### Screening crystals of three elements for a target minimum direct gap

To find a crystal among 11 crystals of three elements whose minimum direct gap equals 6.83 eV within 0.10 eV, we calculated the minimum direct gap candidate by candidate using LDA in ABINIT 10.8.3. Structural relaxation had been carried out separately with PBEsol before the properties were computed. For all candidates, the mean atomic mass is available in advance and is summarized below.

<table>
<tr><th>candidate</th><th>mean atomic mass (u)</th></tr>
<tr><td>Si2SnO6 (C2)</td><td>30.1</td></tr>
<tr><td>Rb2TeCl6 (Fm-3m)</td><td>56.8</td></tr>
<tr><td>GaAlAs2 (P-4m2)</td><td>61.6</td></tr>
<tr><td>Ga3InP4 (R3m)</td><td>56.0</td></tr>
<tr><td>NaSbO3 (R-3)</td><td>38.5</td></tr>
<tr><td>KHF2 (I4/mcm)</td><td>19.5</td></tr>
<tr><td>Al2GaN3 (I-4m2)</td><td>27.6</td></tr>
<tr><td>CsPbBr3 (I4/mcm)</td><td>116.0</td></tr>
<tr><td>NbAlO4 (P-4m2)</td><td>30.6</td></tr>
<tr><td>TiPtSn (half-Heusler)</td><td>120.6</td></tr>
<tr><td>GaAlN2 (I-42d)</td><td>31.2</td></tr>
</table>

Earlier results for crystals of three elements show that those with a higher mean atomic mass mostly have a smaller minimum direct gap, and this trend guided the choice among the candidates.

The first candidate, Si2SnO6, gives a minimum direct gap of 3.43 eV. This is below the target, so we turned to a crystal with a lower mean atomic mass, namely KHF2 (19.5 u), which gives 6.89 eV. The crystal thus meets the target of 6.83 eV within the tolerance and is the one the search was aimed at.